Goal: find which of 11 crystals that contain copper has an elastic constant C12 of 249 GPa, within 3 GPa. We calculate the elastic constant C12 one candidate at a time with PET-OMAD-S in UPET 0.3.1. For a start, here is the formation energy of each candidate from earlier calculations.

```
candidate          formation energy (eV/atom)
BaCu2AsP (P4mm)                        -0.334
ZnCuAgGeS4 (I-4)                       -0.425
SrMgCuSb2 (P3m1)                       -0.463
Al2CuAg (P-3m1)                         0.014
TiCu (R-3m)                             0.073
InCuAu2Sb (P3m1)                       -0.028
CuRuMo2 (P4mm)                          0.218
TiInCu2 (Heusler)                      -0.152
AlCuAg (I4mm)                          -0.124
Cu2As (P4/nmm)                          0.011
YInCu2 (Heusler)                       -0.351
```

Earlier results for crystals that contain copper show that those with a higher formation energy mostly have a higher elastic constant C12, which helps pick the next candidate.

Starting with Cu2As: 83 GPa.

Too low, so we chose CuRuMo2, with a higher formation energy of 0.218 eV/atom. It gives 251 GPa.

That matches 249 GPa within the tolerance, so this is our crystal.